# Determination of the pressure that yields a prescribed density in ZnSnO2 (Pm)

The pressure at which the density of ZnSnO2 (Pm) reaches 4.773 g/cm³, within 0.030 g/cm³, is sought here by calculations with rev-vdW-DF2 in VASP. The settings considered here are restricted to 0, 0.5, 1, 1.5 and 2 GPa.

A first calculation at 0.5 GPa gives 4.927 g/cm³.
It is known that pressure raises the density. With the current value too high, the calculation was therefore repeated at 0 GPa, which yielded 4.781 g/cm³.
With this value, the target of 4.773 g/cm³ is met within the tolerance, so the search was ended after two runs.